A minimum optical phonon frequency of 114.7 cm⁻¹, with a tolerance of 1.0 cm⁻¹, is to be found among 8 crystals of space group Pnma that contain silicon. Each candidate is calculated separately with MACE-MPA-0 in MACE. Earlier calculations provide bulk modulus for all candidates, as summarised below.

| candidate | bulk modulus (GPa) |
|---|---|
| HfTaSi | 183.0 |
| HfNbSi | 169.0 |
| TiTaSi | 175.9 |
| Ga2SiO5 | 125.5 |
| ZrTaSi | 163.1 |
| CoMoSi | 269.2 |
| ZnSiO3 | 233.4 |
| MoSiGe | 190.6 |

Among crystals of space group Pnma that contain silicon, bulk modulus and minimum optical phonon frequency mostly rise together according to earlier results. This trend was used to pick the next candidate.

The search begins with HfTaSi. Its minimum optical phonon frequency comes out as 81.7 cm⁻¹.

Too low a value is obtained, so the search moves to a higher bulk modulus. CoMoSi, at 269.2 GPa, gives 115.0 cm⁻¹.

This crystal is thus the one that was sought, found after two runs.